The goal is a density of states near the Fermi level of 1.312 states/eV per atom for Nb (bcc), with a tolerance of 0.004 states/eV per atom. We vary the share of Nb replaced by Ta and calculate each case with PBE in VASP. The available settings are limited to 0, 25, 50, 75 and 100 %. Other settings cannot be computed.

Our first run is at 0 %. It yields 1.400 states/eV per atom.
The first setting tried was the outermost one available. The value it produced was too high. Only one direction is left open. The next run uses 25 % and returns 1.384 states/eV per atom.
That step brought us closer but did not reach the target. We go on to 75 % and obtain 1.339 states/eV per atom.
The direction was right and the step too short. A run further on, at 100 %, gives 1.310 states/eV per atom.
That is close enough to 1.312 states/eV per atom, and we can stop here.
The runs can also be interpolated. This gives about 98.3 % as the setting for exactly 1.312 states/eV per atom.